The question is which of 15 crystals that contain titanium has an elastic constant C33 of 316.0 GPa, within 10.0 GPa. I calculate the elastic constant C33 with PET-OMat-S in UPET 0.3.1, one candidate at a time. The candidates and their formation energies, taken from earlier calculations, are listed below.

```
candidate    structure  formation energy (eV/atom)
TiCrN             P3m1                     −0.8733
Ti3Al2W3C4       P-3m1                     −0.5009
TiWN            I4_1md                     −0.7545
TiCoCuRu          P4mm                     −0.1369
TiTaW2            P4mm                     −0.0187
Ti2Fe8WMo         P3m1                     −0.1352
TiMo3N4          P-6m2                     −0.7684
Ti3Ni2Mo        P4/mmm                     −0.3086
Ti2TaNbRu4      P4/mmm                     −0.4937
Ti4Co4NiRu      P4/mmm                     −0.3819
TiTa4NbC6         P3m1                     −0.6764
Hf2Ti2CN3          R3m                     −1.5841
TiTa2Nb2WN6        P-6                     −1.0483
TiCu3            Fm-3m                     −0.0734
HfTiGe2         P4/mmm                     −0.5064
```

Earlier results for crystals that contain titanium show that those with a higher formation energy mostly have a lower elastic constant C33. This relation guides the choice among the candidates.

The first candidate is TiMo3N4, with an elastic constant C33 of 682.8 GPa. Above the target, so next comes TiCu3, whose formation energy is higher at −0.0734 eV/atom. It gives 149.2 GPa. A linear estimate from the last two results points to a formation energy near −0.2907 eV/atom. The closest remaining crystal is Ti3Ni2Mo, at −0.3086 eV/atom, which gives 241.2 GPa. A straight line through the last two points gives a target formation energy of roughly −0.4998 eV/atom. Among those left, Ti3Al2W3C4 is closest at −0.5009 eV/atom, and its result is 352.2 GPa. The straight line through the last two results meets the target near a formation energy of −0.4382 eV/atom, so I ran Ti2TaNbRu4, whose formation energy of −0.4937 eV/atom is the closest left. It gives 293.2 GPa. After five runs, I have no candidate to propose. The results and the rule I followed point to a formation energy between −0.5009 eV/atom and −0.4937 eV/atom for the wanted crystal, yet every untried candidate lies outside that range. Of the crystals computed, Ti2TaNbRu4 came closest, with 293.2 GPa.